At what share of Se replaced by S does the lattice parameter c of Tl3Se3N (R3m) reach 6.9138 Å, to within 0.0020 Å? Calculations with PBE in VASP answer the question. The choice is limited, as the calculations can be carried out only at 0, 33.3, 66.7 and 100 %.

We begin at 0 %, which yields 6.9192 Å. The search began at an extreme setting, and the result came out too high. That leaves settings on one side only. Trying 66.7 % next gives 6.8949 Å. Since the results at 0 % and 66.7 % bracket the target, we try 33.3 %, which sits between them, and obtain 6.9135 Å. This falls within the tolerance of the target, and the search ends after three runs. Between the runs, an interpolation puts exactly 6.9138 Å at about 31.5 %.